Finding the biaxial strain in the (001) plane at which Ni3Pt (Cu3Au type) reaches a target density

The question is which biaxial strain in the (001) plane gives Ni3Pt (Cu3Au type) a density of 12.989 g/cm³, with a tolerance of 0.008 g/cm³. r2SCAN+rVV10 calculations in the unnamed code settle it. Runs are restricted to 0, +0.5, +1 and +1.5 %, and the search is confined to these settings.

The search begins at +0.5 %, with a result of 13.049 g/cm³. It is known that stretching a crystal usually lowers its density. Because the current value is too high, the next run used +1 % and obtained 12.993 g/cm³. Since the result is within the tolerance, the search ends.